The biaxial strain in the (11-20) plane at which the phonon-limited electron mobility at 300 K of NaRhO2 (R-3m) reaches 41.9 cm²/(V s), within 0.5 cm²/(V s), is determined from calculations with PBEsol in Quantum ESPRESSO 7.5. Mobilities combine HSE06 bands (VASP) with GGA electron–phonon couplings (Quantum ESPRESSO). Runs are possible at 0, +1, +2 and +3 % only, and no other settings were considered.

The search is started at 0 %, which yields 48.6 cm²/(V s). Since the value at the extreme setting used first was too high, the search was continued on the only remaining side, with +1 %. A value of 44.1 cm²/(V s) was obtained. Although the last step was in the correct direction, it was too small. A run at +2 %, further along, yields 41.9 cm²/(V s). The result therefore agrees with the target of 41.9 cm²/(V s) within the tolerance, so no further runs were made. In total, three runs were required.